At which share of P replaced by As does the lattice parameter b of B2PN (Cm) come to 2.8902 Å, within 0.0050 Å? This question is answered here with PBEsol calculations in VASP. Only the settings 0, 33.3, 66.7 and 100 % were available for the runs.

Starting at 0 %, the calculation returns 2.8670 Å. A value below the target was obtained in the first run, which used a setting at one end of the range. The search is therefore continued on the one remaining side, with 33.3 %. The result is 2.8922 Å. This value is sufficiently close to the target, and so no further runs were needed.